The search determines the pressure at which the lattice parameter c of BP (wurtzite) reaches 5.2292 Å to within 0.0030 Å, using PET-OMat-S+D3(BJ) calculations in UPET. The computed data cover only the settings 0, 1.5, 3 and 6 GPa.

At 0 GPa the result is 5.2576 Å.

The value so far is too high. Since pressure usually shortens the lattice parameters, the next run uses 1.5 GPa, which gives 5.2425 Å.

By a straight line through the two latest runs, the target lies at about 2.8 GPa, so 3 GPa is next, giving 5.2282 Å.

This is within the tolerance of the target, and the search ends.